For HgTe (zinc blende), the question is which share of Te replaced by Se brings the density to 8.025 g/cm³, within 0.009 g/cm³. This is answered by calculations with PET-OMAD-S in UPET. Runs are limited to 0, 25, 50, 75 and 100 %, and no intermediate settings are available.

Starting at 25 %, we obtain 7.909 g/cm³. As the result is too low and the direction of change is not yet known, a second calculation follows at 0 %. It yields 7.861 g/cm³. A straight line through the last two runs reaches the target at about 85 %. The nearest available setting is 75 %, which gives 8.003 g/cm³. Moving further in the same direction, to 100 %, is the next step, since the last one was right but insufficient. It gives 8.049 g/cm³. The settings 75 % and 100 % are neighbours, and their results bracket the target of 8.025 g/cm³. Neither result is within the tolerance, so no setting satisfies the search. The best available is 75 %, which gives 8.003 g/cm³, while a linear estimate places the target at about 87 %.